## Screening crystals of space group P4/nmm by basal-plane product of resistivity and mean free path

We calculate the basal-plane product of resistivity and mean free path of 13 crystals of space group P4/nmm one by one with PBE in VASP 6.6.1 until one reaches 4.5 ×10⁻¹⁶ Ω m² within 0.4 ×10⁻¹⁶ Ω m².

For each candidate, the volume per atom is already known from earlier calculations:

\begin{tabular}{lr}
\hline
candidate & volume per atom (Å³) \\
\hline
ZrAg & 20.30 \\
TiCd & 19.23 \\
NiTc & 12.67 \\
TiCu & 14.45 \\
PtRh & 14.83 \\
WMo & 15.98 \\
HfCd & 21.81 \\
CoAg & 14.48 \\
TaNb & 18.19 \\
AlAg & 17.01 \\
ZrCd & 22.22 \\
AlCu & 13.90 \\
TaPd & 16.71 \\
\hline
\end{tabular}

Among crystals of space group P4/nmm, a larger volume per atom mostly goes with a larger basal-plane product of resistivity and mean free path, according to earlier results. The search uses this to pick candidates.

The first candidate is TiCu, and its basal-plane product of resistivity and mean free path comes out at 9.9 ×10⁻¹⁶ Ω m². The result is too high, so we move to a crystal with a smaller volume per atom: NiTc, with 12.67 Å³. It gives 4.1 ×10⁻¹⁶ Ω m². This crystal meets the criterion, and the search closes.